Candidates are taken from 12 crystals of four elements and calculated one by one with the unnamed code at the r2SCAN level, until one has a minimum direct gap within 0.100 eV of 1.543 eV.

The mean nearest-neighbour distance of each candidate is known from earlier calculations:

```
candidate   structure  mean nearest-neighbour distance (Å)
Li2TaNbO6          R3                               1.9244
Ba2NbGaO6      P4/mmm                               2.1432
ZnBeTeSe         Pmm2                               2.3851
Sc2AlGaN4         I-4                               1.9630
ThZrTiO6           Cm                               1.9986
Ba2ZrTiS6       Fm-3m                               2.6324
Mg2ZnCdO4        P3m1                               1.9902
AlGa4InN6        Cmmm                               2.0745
Cd2SiSnP4         I-4                               2.3700
ZnAlGaO4          R3m                               1.9225
InGaZnO4          R3m                               1.9811
HfSi3Ge2N8         Cc                               1.7692
```

Trend used for selection, valid for crystals of four elements: a larger mean nearest-neighbour distance usually goes with a smaller minimum direct gap, according to earlier results. The first candidate is Sc2AlGaN4. Its minimum direct gap is 3.327 eV. Since the value is above the target, Cd2SiSnP4 is chosen for its larger mean nearest-neighbour distance (2.3700 Å). Result: 1.577 eV. This is the crystal being searched for, and the search ends.